Objective: one of 14 crystals that contain phosphorus with a mean nearest-neighbour distance of 2.60 Å, to within 0.02 Å. Method: MACE-MPA-0 in MACE, one candidate per run. Known values of mean atomic mass for all candidates are as follows.

```
candidate,mean atomic mass (u)
Co2PBr (P-6m2),57
VMnP (P4/nmm),46
BaTaPO2 (P4/mmm),76
LiPTeO6 (Imma),29
K4HgP2 (R-3m),60
AlIn3P2N2 (P3m1),58
AlInBiP (P3m1),95
CaGeBP (P4/nmm),39
Si2Ge3SnP8 (Pm),46
Ga3InAs3P (Amm2),72
Ag5PS4I2 (Amm2),79
NbVPC (R3m),47
Ti4AlInP2 (P-6m2),49
Ga2In3AsP4 (R3m),68
```

Candidates are ordered using a trend found earlier for crystals that contain phosphorus, in which a higher mean atomic mass mostly goes with a larger mean nearest-neighbour distance. The first candidate, LiPTeO6, gives a mean nearest-neighbour distance of 1.82 Å. The last value lies below the target. Moving to a higher mean atomic mass, Ag5PS4I2 (79 u) is calculated, and 2.41 Å is obtained. A linear estimate in mean atomic mass gives about 95 u. The best match left is AlInBiP (95 u), with 2.59 Å. AlInBiP meets the target with 2.59 Å (target 2.60 Å), after three runs.